Calculations with rVV10 in the unnamed plane-wave code, done one candidate at a time, are used to find which of 13 crystals that contain germanium has a density of 4.700 g/cm³ within 0.090 g/cm³.

Known values of mean atomic mass for all candidates are listed below.

```
candidate            mean atomic mass (u)
GeBiSb3Se7 (P3m1)                     100
GeTe (NiAs type)                      100
GeBi2Sb2Te7 (P-3m1)                   136
ZnGeO2 (Pmma)                          43
GaGeBi3Te7 (P3m1)                     139
GeSb2S4 (I-4m2)                        63
Ge4SnTe4Se (R3m)                      100
GePbSe2 (P4mm)                        109
Mo3GeSnC3 (P3m1)                       64
GeSn3O4 (I4mm)                         62
Ge4Te2SeS (Pm)                         82
ZnGeSn2O4 (Pm)                         55
YGaGe2Se5 (P3m1)                       78
```

Within crystals that contain germanium, earlier results link a higher mean atomic mass to a higher density in most cases, which guides the choice of candidates. Starting with GeBi2Sb2Te7 gives 6.630 g/cm³. With the result too high, Mo3GeSnC3 is chosen for its lower mean atomic mass of 64 u. It returns 6.312 g/cm³. Since the result exceeds the target, ZnGeSn2O4 follows, its mean atomic mass being lower at 55 u. The result is 5.207 g/cm³. On a straight line through the previous two results, the target falls at a mean atomic mass of about 51 u. Next is ZnGeO2 (43 u), giving 4.504 g/cm³. For a target of 4.700 g/cm³, the results and the search rule narrow the mean atomic mass to the range from 43 u to 55 u. No remaining candidate lies in that range. The nearest value found belongs to ZnGeO2: 4.504 g/cm³.